Which of 8 crystals of space group P2_13 that contain germanium has a density of 8.4 g/cm³, within 0.1 g/cm³? The density is calculated for one candidate at a time with SevenNet-0 in SevenNet. For each candidate, the mean atomic mass is known in advance, as listed below.

| candidate | mean atomic mass (u) |
|---|---|
| CrGe | 62.31 |
| PdGe | 89.53 |
| CoGe | 65.78 |
| RuGe | 86.85 |
| MoGe | 84.29 |
| NiGe | 65.66 |
| RhGe | 87.77 |
| FeGe | 64.24 |

In earlier results for crystals of space group P2_13 that contain germanium, the mean atomic mass and the density mostly rise together, so a higher mean atomic mass points to a higher density. This rule informs the choice.

The first candidate is CoGe. Its density comes out as 8.7 g/cm³. The value lies above the target. A lower mean atomic mass is called for, and CrGe, at 62.31 u, gives 7.6 g/cm³. The last two results define a straight line. It reaches the target at a mean atomic mass of roughly 64.83 u, so FeGe, at 64.24 u, is next. Its value is 8.4 g/cm³. This value is close enough to the target of 8.4 g/cm³. The search among the crystals ends here.